The search covers 12 crystals that contain cadmium for a minimum direct gap of 1.27 eV ± 0.10 eV. Each candidate is calculated separately with PBEsol in FLEUR. Known mean atomic mass for all candidates is listed below.

| candidate | structure | mean atomic mass (u) |
|---|---|---|
| MgZn2CdS4 | P3m1 | 49.46 |
| MgZnCdO3 | P3m1 | 41.68 |
| Cd3HgSeS3 | P3m1 | 89.12 |
| SrCdNF | R3m | 58.26 |
| MgCdS2 | P-4m2 | 50.21 |
| ZnCdSe2 | R3m | 83.93 |
| KLuCdH6 | P3m1 | 36.95 |
| CdGeN2 | R-3m | 53.26 |
| SrCdF4 | P4/mmm | 46.00 |
| CdSnO3 | R-3 | 55.82 |
| ZnCdSn2O6 | R3 | 51.12 |
| MgAl4CdO8 | F-43m | 26.62 |

Earlier results for crystals that contain cadmium mostly pair a higher mean atomic mass with a smaller minimum direct gap. The next candidate is chosen on that basis.

First run: CdSnO3, giving 1.16 eV. The value is too low. CdGeN2, whose mean atomic mass is lower at 53.26 u, gives 0.97 eV. For CdGeN2, the result departs from the target despite its mean atomic mass. The search goes on. MgCdS2 follows, chosen for its lower mean atomic mass of 50.21 u. Result: 2.02 eV. The result is above target. Next is ZnCdSn2O6, with a higher mean atomic mass of 51.12 u, giving 1.33 eV. The result lies within the tolerance, so the search stops at this crystal.